**A target band gap among crystals of space group Cm**

We want to find, among 14 crystals of space group Cm, a crystal whose band gap is 1.3 eV, allowing 0.1 eV. The band gap is calculated for one candidate after another with PBE in ABINIT. We already know the mean atomic mass of all candidates, as follows.

| candidate | mean atomic mass (u) |
|---|---|
| ScAlGaInN4 | 39.1 |
| Al2GaN3 | 27.6 |
| Ga2AsP | 61.3 |
| YAl2In3N6 | 47.6 |
| ScAlO3 | 24.0 |
| Ti2Si2SN4O | 25.6 |
| YGa4InN6 | 47.2 |
| AlGaCd3SnO8 | 48.6 |
| YAlGa4N6 | 39.9 |
| Ti3Mo3Ge5 | 72.2 |
| Al2AsP | 40.0 |
| GaAl3N4 | 25.8 |
| In2AsP | 83.9 |
| AlGa3AsP3 | 50.5 |

Among crystals of space group Cm, a higher mean atomic mass has mostly gone with a smaller band gap in earlier results. We use this to decide which candidate to try.

First we calculate ScAlGaInN4 and obtain 1.9 eV. The result exceeds the target. Next comes YAl2In3N6, with a higher mean atomic mass of 47.6 u, and it gives 0.9 eV. Treating the last two results as lying on a straight line, we expect the target near a mean atomic mass of 44.2 u. We take YGa4InN6, whose mean atomic mass of 47.2 u is closest, and get 1.4 eV. With this crystal the target of 1.3 eV is met, and the search ends after three runs.